Task: find the strain along [001] under uniaxial stress at which YTlBr4 (Cmmm) has a volume per atom of 37.73 Å³ ± 0.01 Å³, using PET-OMAD-S in UPET. No setting other than 0, +0.75, +1.5 and +2.25 % can be run.

We start at 0 % and obtain 37.54 Å³.

The value so far is too low. Since stretching a crystal usually gives it more volume, the next setting is +0.75 %, which gives 37.63 Å³.

The linear estimate from the last two runs is about +1.58 %, so the next run is at +1.5 %, the closest available setting: 37.73 Å³.

The result is close enough to 37.73 Å³, and the search ends here.